This search goes through 12 films that contain carbon one at a time, calculating the density of states near the Fermi level with LDA in VASP 6.6.1, until one reaches 0.85 states/eV per atom within 0.02 states/eV per atom. For each candidate, the mean nearest-neighbour distance from earlier calculations is as follows:

```
candidate,crystal structure,film,mean nearest-neighbour distance (Å)
NbC(001),rock salt,4.4 Å,2.11
Sc3CoC4(100),Immm,5.1 Å,1.80
TaVC2(10-10),R-3m,3.5 Å,2.02
LuNi2B2C(100),I4/mmm,3.4 Å,1.78
ZrMoCN(11-20),P3m1,4.5 Å,1.99
TaNb2CN2(001),Immm,14.0 Å,2.14
Hf7Ta2C9(110),–,"14 Å, Ta at the surface",2.23
W4P3C(100),–,"11 Å, C at the surface",2.32
ScZr2C3(001),I4/mmm,13.8 Å,2.28
Ti2CN(11-20),R-3m,8.9 Å,2.03
TaMoC2(11-20),P-6m2,4.4 Å,2.07
Hf3TiC4(11-20),R-3m,8.0 Å,2.17
```

Among earlier results for films that contain carbon, those with a larger mean nearest-neighbour distance mostly have a lower density of states near the Fermi level, which guides the choice here. For NbC(001), the first candidate, the density of states near the Fermi level is 0.37 states/eV per atom. The value is too low, so the next candidate, Sc3CoC4(100), has a smaller mean nearest-neighbour distance (1.80 Å). It yields 0.84 states/eV per atom. This is the crystal sought, so the search ends here.